Which of 11 crystals that contain tellurium has a density of 5.694 g/cm³, within 0.100 g/cm³? The density is calculated for one candidate at a time, with PET-OMat-S+D3(BJ) in UPET. The table below gives the mean atomic mass of each candidate, which is already known.

```
candidate     structure  mean atomic mass (u)
Zn3CdTe2S2         P3m1                    78
Mg3Cd3Te4S2          Pm                    82
Mg3CdTe4          P-43m                    87
Ga4TeSe3             Cm                    80
Cd8Te7Se           Pmm2                   117
Ga3In3Te4Se2         Cm                   102
TaCu3Te2Se2        Cmm2                    98
Cd3Te2Se           P31m                   112
GaBiTe2Se           R3m                   123
Cd2Sb2Te5         P-3m1                   123
MnHgTe2              Cm                   128
```

For crystals that contain tellurium, earlier results link the mean atomic mass and the density. A higher mean atomic mass mostly means a higher density. The choice of candidates follows this rule.

For Zn3CdTe2S2, the first candidate, the calculated density is 5.196 g/cm³.

Too low. A crystal with a higher mean atomic mass is next. Mg3CdTe4 has 87 u and gives 4.321 g/cm³.

The result for Mg3CdTe4 went the wrong way. The mean atomic mass is clearly not the only factor. The search goes on. Since the value is too low, we move to a higher mean atomic mass. The candidate is Cd3Te2Se (112 u), which gives 5.697 g/cm³.

This crystal is the one we looked for. The search ends here.